**Finding a target density for ZrV2 (cubic Laves) by varying the biaxial strain in the (001) plane**

Using AM05 in SIESTA, we calculate the density of ZrV2 (cubic Laves) at several settings of the biaxial strain in the (001) plane, looking for the one that gives 6.77 g/cm³ within 0.01 g/cm³. Runs are available at -3.6, -2.4, -1.2 and 0 % and at no other settings.

Starting at -1.2 %, the calculation returns 6.68 g/cm³. A value that is too low can be corrected with some basic physics: stretching a crystal usually lowers its density. So we move to -3.6 %. This gives 6.77 g/cm³. We are now close enough to the target of 6.77 g/cm³, and the search is complete after two runs.